For SrCl2 (fluorite), I want to know at which shear strain ε_xy the shortest interatomic distance equals 2.969 Å to within 0.001 Å. I run the unnamed code with PBEsol at a series of settings to find out. For this question I am limited to the settings 0, +0.29, +0.57, +0.86, +1.14, +1.43, +1.71 and +2 %, and I cannot place runs between them.

I started at 0 %, which gives 2.991 Å. Since the first value, taken at one end of the available settings, was too high, the remaining candidates all lie on a single side. Next comes +1.14 %, and it gives 2.977 Å. Drawing a straight line through the last two results, I estimate the target at roughly +1.79 %. I ran the closest available setting, +1.71 %, and got 2.969 Å. With 2.969 Å at +1.71 %, the target of 2.969 Å is met. In all I made three runs.

I have collected every run mentioned above in the following table, in the order in which I made them.

```
strain (%)  shortest distance (Å)
0                           2.991
1.14                        2.977
1.71                        2.969
```